Finding the biaxial strain in the (10-10) plane that gives Ti (hcp) a target mean nearest-neighbour distance

At which biaxial strain in the (10-10) plane does the mean nearest-neighbour distance of Ti (hcp) reach 2.8009 Å, within 0.0050 Å? We answer this with a series of AM05 calculations in VASP. Only the settings -2.4, -1.2, 0, +1.2 and +2.4 % were available for the calculations, and any answer must be drawn from them.

The search opens with a run at 0 %, which gives 2.8386 Å.

The value so far was too high. Because stretching a crystal usually moves its atoms apart, the next run used −1.2 %, which gave 2.8008 Å.

That is close enough to the target of 2.8009 Å, and the search is complete after two runs.